# Transverse speed of sound as a selection criterion within crystals of space group R3

Among 14 crystals of space group R3, which has a transverse speed of sound of 3.222 km/s, within 0.060 km/s? To find out, we calculated the transverse speed of sound of one candidate at a time with MACE-MPA-0 in MACE.

The following table lists the volume per atom of each candidate, taken from earlier calculations.

```
candidate   volume per atom (Å³)
LaYAl2O6                    12.0
MgCdGeSnO6                  11.3
LaY2ScO6                    14.6
GaFeBi2O6                   12.9
LaSc2TiO6                   12.7
HfNiBi2O6                   13.6
Co3IrSi4                    11.5
AlRuBi2O6                   12.2
Ga3InO6                     10.7
Ru4Si3C                     12.7
LuTaPb2O6                   15.6
YAlGaInO6                   11.1
Mg2HfTiO6                   11.2
KNaTaNbO6                   14.7
```

Earlier results for crystals of space group R3 show that those with a larger volume per atom mostly have a lower transverse speed of sound. We use this to guide the choice of candidates.

A first calculation for Mg2HfTiO6 gives 3.788 km/s. Too high a value calls for a larger volume per atom. The next candidate is LaSc2TiO6, at 12.7 Å³, and it gives 3.200 km/s. The search is complete: this is the crystal being looked for.